Search among 13 crystals that contain aluminium for a minimum direct gap of 2.819 eV, within 0.100 eV. Each candidate is calculated separately with PBEsol, using SIESTA 5.4.2. Before these calculations, the structures were relaxed with r2SCAN. The table below gives the known mean atomic mass of each candidate.

```
candidate          mean atomic mass (u)
Al4AsP3 (Cm)                         34
AlIn4P5 (R3m)                        64
YScAlN3 (Imm2)                       34
AlGa3B2N6 (Cm)                       28
Al2O3 (Cmcm)                         20
ScAlIn2O6 (P-6m2)                    40
AlGa3P4 (Cm)                         45
Al5As3P2 (I-4m2)                     42
AlGa7N8 (Cm)                         39
Al3In5N8 (P3m1)                      48
AlInSbP (R3m)                        74
Sc2AlInN4 (Cmmm)                     36
YScAl2O6 (P2_1/c)                    28
```

Among crystals that contain aluminium, a higher mean atomic mass has mostly gone with a smaller minimum direct gap in earlier results. The search uses this as a guide.

1. The search begins with YScAlN3, which gives 1.017 eV.
2. Since the value is below the target, we move to a lower mean atomic mass and take Al2O3, whose mean atomic mass is 20 u. The result is 4.576 eV.
3. Too high. Next is a crystal with a higher mean atomic mass, namely AlGa3B2N6 (28 u), which gives 2.883 eV.

The tolerance is met, and the search ends with this crystal.